# Tuning the lattice parameter a of CuRhO2 (R-3m) by share of Rh replaced by Al

Exercise: at which share of Rh replaced by Al does the lattice parameter a of CuRhO2 (R-3m) reach 5.325 Å, within 0.020 Å? Calculations with PBEsol in VASP 6.6.1 answer this. We may compute the crystal at 0, 33.3, 66.7 and 100 % and at no other setting.

Run 1, at 100 %, gives 4.937 Å. The first run, at an end of the range, falls short, so the remaining candidates all lie on one side of it. The next, 66.7 %, yields 5.042 Å. The last step pointed the right way but stopped short. At 0 %, further on, the result is 5.319 Å. So the setting sought is 0 %, where the value is 5.319 Å. It took three runs to reach 5.325 Å.